Tuning the lattice parameter a of ZnSe (zinc blende) by share of Zn replaced by Mg

We ask at which share of Zn replaced by Mg the lattice parameter a of ZnSe (zinc blende) reaches 5.99 Å, within 0.01 Å, and answer with PBE calculations in VASP 6.6.1. Runs are available at 0, 25, 50, 75 and 100 % and at no other setting.

The search begins at 50 %, which gives 5.87 Å. The value lies below the target. With only one run, the direction is unclear, so a second run at 0 % follows and gives 5.74 Å. A straight line through the last two runs reaches the target at about 96 %. The nearest available setting, 100 %, gives 5.99 Å. This is within the tolerance, so the search ends.